Our target is a density of 6.015 g/cm³ for YCu (CsCl type), with a tolerance of 0.020 g/cm³. The setting we vary is the pressure, and each run uses SevenNet-0 in SevenNet 0.13.0. Runs are limited to 0, 1, 2, 3 and 4 GPa, and no other setting can be chosen.

The first run, at 3 GPa, gives 6.250 g/cm³. So far the result is too high, and pressure raises the density. The search therefore moves to 2 GPa, on the side that corrects this, and obtains 6.174 g/cm³.

Drawing a straight line through the last two results, we expect the target near -0.1 GPa. We run the closest available setting, 0 GPa, and get 6.017 g/cm³. This meets the target within the tolerance, and the search is complete after three runs.